Adjusting the strain along [001] under uniaxial stress to reach a target volume per atom in AlAgSe2 (I-42d)

The task was to determine the strain along [001] under uniaxial stress that brings the volume per atom of AlAgSe2 (I-42d) to 25.329 Å³ within 0.008 Å³. I used PET-OMat-S in UPET for this. The calculations can only be carried out at -1, 0, +1 and +2 %, so the answer is limited to these settings.

The starting point was 0 %, where the result was 25.275 Å³.

With the result too low, I relied on the fact that stretching a crystal usually gives it more volume. That points towards +1 %, which gave 25.328 Å³.

With this result the target is met within the tolerance, after two runs.